## The in-plane stress of CsOs2O6 (Fd-3m) and the biaxial strain in the (001) plane needed to hit the target

The question was what biaxial strain in the (001) plane brings the in-plane stress of CsOs2O6 (Fd-3m) to −6.1 GPa, give or take 0.9 GPa. I searched for the answer with PBE in CP2K 2026.2. The settings available to me are -3, -1.5, +1.5 and +3 %, and nothing in between.

At +1.5 %, the first result was 3.7 GPa.
The last result was too high, and since more stretching needs more tensile stress, −3 % was the sensible next setting. That run gave −8.5 GPa.
Following a straight line through the last two results, I expected the target near −2.1 %. So I tried −1.5 %, the nearest setting, and got −4.1 GPa.
I ended without a setting that works. −3 % and −1.5 % are adjacent settings whose results bracket −6.1 GPa, yet both miss the tolerance. −1.5 % comes closest at −4.1 GPa, and interpolating linearly puts the target near −2.2 %.

Here is the full list of runs, in the order I ran them.

```
strain (%)  in-plane stress (GPa)
1.5                           3.7
−3                           −8.5
−1.5                         −4.1
```